**Search over pressure for a target maximum zone-centre phonon frequency without LO shift of NaBr (rock salt)**

For NaBr (rock salt), the pressure was sought at which the maximum zone-centre phonon frequency without LO shift equalled 150 cm⁻¹ to within 1 cm⁻¹. The maximum zone-centre phonon frequency without LO shift was calculated with PET-OMAD-S using UPET. Runs were possible only at the following settings: 0, 0.5, 1, 1.5 and 2 GPa.

A first calculation was carried out at 0 GPa and gave 135 cm⁻¹. Since the first run already lay at an end of the range and fell below the target, the remaining choices lay on a single side. The search moved to 1 GPa, where the result was 150 cm⁻¹. As this was within the tolerance, the search stopped at that point.